The biaxial strain in the (001) plane at which VBe12 (I4/mmm) has a maximum atomic spin moment of 0.21 μB (tolerance 0.01 μB) is determined from a series of PBEsol calculations with GPAW. Calculations are available only at -1, -0.5, 0, +0.5 and +1 %.

The search begins at 0 % with a result of 0.31 μB.

Too high, and with a single point the direction is undetermined. A second run at +0.5 % yields 0.35 μB.

By a linear estimate from the two latest runs, the target lies at about −1.25 %. The run is made at −1 %, the nearest possible setting, and gives 0.21 μB.

The target is reached at −1 % (0.21 μB) in three runs.

Complete list of runs, in order of execution:

\begin{tabular}{lr}
\hline
strain (\%) & max. spin moment of an atom (μB) \\
\hline
0 & 0.31 \\
0.5 & 0.35 \\
-1 & 0.21 \\
\hline
\end{tabular}